# Search among crystals of two elements for a target density

The task is to pick out, from 14 crystals of two elements, a crystal whose density is 8.41 g/cm³ within 0.20 g/cm³. Candidates are run one after another with rev-vdW-DF2 in VASP 6.6.1. Known mean atomic mass for all candidates:

\begin{tabular}{lr}
\hline
candidate & mean atomic mass (u) \\
\hline
GeSe (NiAs type) & 75.80 \\
Sn2C3 (R3m) & 54.69 \\
InAs (zinc blende) & 94.87 \\
Ta5V (Cmmm) & 159.28 \\
MnTe2 (P6\_3mc) & 103.38 \\
ClF3 (Cmc2\_1) & 23.11 \\
Sn2O3 (Cmcm) & 57.08 \\
Se2C (CdI2 type) & 56.65 \\
SbP5 (Cm) & 46.10 \\
PbBr2 (Cmce) & 122.34 \\
BiF5 (P6\_3/mmc) & 50.66 \\
CuTe (rock salt) & 95.57 \\
ZrSe2 (R-3m) & 83.06 \\
FeTe (NiAs type) & 91.72 \\
\hline
\end{tabular}

In earlier results for crystals of two elements, a higher density was mostly found together with a higher mean atomic mass. This steers the choice.

1. Began with ClF3 and got 2.62 g/cm³.
2. Too low, so next a crystal with a higher mean atomic mass: FeTe (mean atomic mass 91.72 u), which gives 8.44 g/cm³.

This crystal meets the target of 8.41 g/cm³. Search ended after two runs.